# Search among crystals of space group Pmm2 for a target shear modulus

Target: a shear modulus of 35.1 GPa (within 2.0 GPa) among 13 crystals of space group Pmm2. Candidates are calculated one at a time with SevenNet-l3i5 using SevenNet. The following values of volume per atom come from earlier calculations on the candidates.

```
candidate    volume per atom (Å³)
CaTi2PbO6                  13.638
Si7Sn                      22.051
GaAg6Sb                    18.901
PtIrW2                     15.384
Fe4Co3Ni                   11.143
BaZr2PbO6                  15.367
Cu5AuSn2                   15.442
Cu3Pd3Sn2                  15.621
Lu2Zn4CoPb4                21.978
TiCrN2                      8.864
Zr2TeN                     18.695
MnCoNi6                    10.954
ZnCoPdPt                   14.267
```

Earlier results for crystals of space group Pmm2 show that those with a larger volume per atom mostly have a lower shear modulus. This trend guides the choice of candidates, and it applies only to crystals of space group Pmm2.

The first candidate is TiCrN2, with a shear modulus of 141.9 GPa.

Above target, so a larger volume per atom is needed. Lu2Zn4CoPb4, at 21.978 Å³, gives 17.4 GPa.

Linear estimate: a volume per atom of about 20.114 Å³. The nearest remaining candidate, GaAg6Sb (18.901 Å³), gives 9.9 GPa.

GaAg6Sb goes against the expected trend and lands further from the target. The volume per atom alone does not decide, and the search goes on. The next candidate, Cu3Pd3Sn2, has a smaller volume per atom of 15.621 Å³ and gives 23.7 GPa.

The last two results, joined by a straight line, point to a volume per atom of about 12.911 Å³. Of the remaining crystals, CaTi2PbO6 (13.638 Å³) is nearest, with 34.6 GPa.

The search stops here, since this crystal meets the target. Total: five runs.